Which of 12 single layers has an ionisation energy of 5.939 eV, within 0.080 eV? Ionisation energy is calculated for one candidate at a time with LDA in Quantum ESPRESSO. Input structures: relaxed with r2SCAN.

The band gap of each candidate is known from earlier calculations:

| candidate | band gap (eV) |
|---|---|
| HfSn3S8 | 0.663 |
| TiS3 | 0.166 |
| W2MoS6 | 1.641 |
| LaTe2I2 | 1.142 |
| ZrS3 | 1.056 |
| GeP | 1.541 |
| B2SbN | 0.172 |
| Pt2SnTe6 | 0.297 |
| Sb2AsPS8 | 0.919 |
| SbBrO | 1.698 |
| GeSn2Se6 | 0.307 |
| In2SeS | 1.459 |

Trend used for selection, valid for single layers: a larger band gap usually goes with a higher ionisation energy, according to earlier results.

1. For Pt2SnTe6, the first candidate, the calculation gives 4.916 eV.
2. Too low. Next candidate with a larger band gap: LaTe2I2 (1.142 eV), result 5.916 eV.

The crystal sought has been found, after two runs.